# Target mean nearest-neighbour distance for SiSe2 (Ibam): search over biaxial strain in the (100) plane

Task: find the biaxial strain in the (100) plane at which the mean nearest-neighbour distance of SiSe2 (Ibam) reaches 2.287 Å, within 0.001 Å. Each run calculates the mean nearest-neighbour distance with r2SCAN+D3(BJ) in VASP 6.6.1. The available settings are -1.5, 0, +1.5 and +3 %. Runs at other settings are not possible.

A first run at 0 % yields 2.281 Å.

The value is too low, and stretching a crystal usually moves its atoms apart. The next setting is therefore +1.5 %, with a result of 2.287 Å.

The result lies within the tolerance of the target, and the search stops after two runs.